The task is to find the strain along a shortest lattice vector under uniaxial stress at which HfPt2Se5S (single layer) has a band gap of 0.813 eV, within 0.006 eV. The calculations are carried out with PBE in GPAW. Calculations can only be run at the following settings: -2, -1, 0, +1 and +2 %.

Starting at 0 %, we obtain 0.757 eV.
This lies below the target, and one point alone does not tell us which way to move. At +1 % we obtain 0.811 eV.
This result is close enough to the target, so no further runs are needed.